## Finding the biaxial strain in the (0001) plane that gives SiO2 (P3_221) a wanted volume per atom

At which biaxial strain in the (0001) plane does the volume per atom of SiO2 (P3_221) reach 13.73 Å³, within 0.04 Å³? We answer this with PBE calculations in CP2K 2026.2. Only the settings 0, +1, +2 and +3 % are available for runs.

The search begins at 0 %, which gives 13.00 Å³. The current value is too low. Since stretching a crystal usually gives it more volume, we choose +1 %, and the result is 13.24 Å³. A linear estimate from the last two runs points to about +3.0 %, so we run at +3 %, the closest setting, and get 13.72 Å³. That is close enough to 13.73 Å³, so we stop.